### Dependence of the surface energy of CoTe2 (Pnnm) on the thickness of a film with (010) faces

To find the thickness of a film with (010) faces for which the surface energy of CoTe2 (Pnnm) is 0.316 J/m² (within 0.003 J/m²), I ran a series of PBE calculations in VASP 6.6.1. Only 6.3, 9.4, 12.6 and 15.7 Å can be used as settings.

A first run at 9.4 Å results in 0.385 J/m².

The value is too high. Since one run alone does not indicate the direction, I tried 15.7 Å next and obtained 0.316 J/m².

This falls within the tolerance, which ends the search after two runs.